# Finding the share of Se replaced by Te at which LiAlSe2 (I-42d) has the maximum zone-centre vibration frequency we want

Which share of Se replaced by Te brings the maximum zone-centre vibration frequency of LiAlSe2 (I-42d) to 338.9 cm⁻¹? We accept anything within 2.0 cm⁻¹. To find out, we run r2SCAN in the unnamed code. The catch is that runs exist for 0, 25, 75 and 100 % and for nothing in between.

First try: 0 %. That gives 382.9 cm⁻¹. With the extreme setting yielding an excessive value in the first run, the remaining candidates all lie on a single side. The subsequent calculation at 25 % returns 375.6 cm⁻¹. The value improved but has not reached the target. So we continue to 75 %, which gives 356.7 cm⁻¹. The trend is right. We just need more of it, so we run at 100 %. That gives 337.9 cm⁻¹. That result falls inside the tolerance. The search ends here, with four runs in total. For exactly 338.9 cm⁻¹, interpolation between the runs points to about 98.7 %.